Which of 10 crystals of two elements has a Debye temperature of 362.3 K, within 10.0 K? We calculate the Debye temperature with SevenNet-l3i5 in SevenNet, one candidate at a time.

Earlier calculations give the volume per atom of each candidate:

| candidate | structure | volume per atom (Å³) |
|---|---|---|
| GePb | zinc blende | 33.5 |
| TiO2 | Fd-3m | 24.8 |
| MnS | rock salt | 16.8 |
| BAs | zinc blende | 14.0 |
| HfB2 | P6/mmm | 10.0 |
| IrGe | C2/m | 16.2 |
| Mg2Pt | P6_222 | 19.1 |
| Cr3B2 | P4/mbm | 9.0 |
| InAs | rock salt | 23.9 |
| Fe3W | Fm-3m | 12.6 |

Earlier results on crystals of two elements point to a trend: where the volume per atom is larger, the Debye temperature is mostly lower. This trend guides the choice.

First we calculate HfB2, which gives a Debye temperature of 577.6 K. That is too high, so we turn to a crystal with a larger volume per atom: Mg2Pt, with 19.1 Å³. It gives 212.3 K. A linear estimate from the last two results points to a volume per atom of about 15.4 Å³. We take IrGe, at 16.2 Å³ the closest remaining candidate, and obtain 247.1 K. We need a higher value, so we choose Fe3W, with a smaller volume per atom of 12.6 Å³. Its result is 356.6 K. So this is the crystal we want. The search takes four runs in total.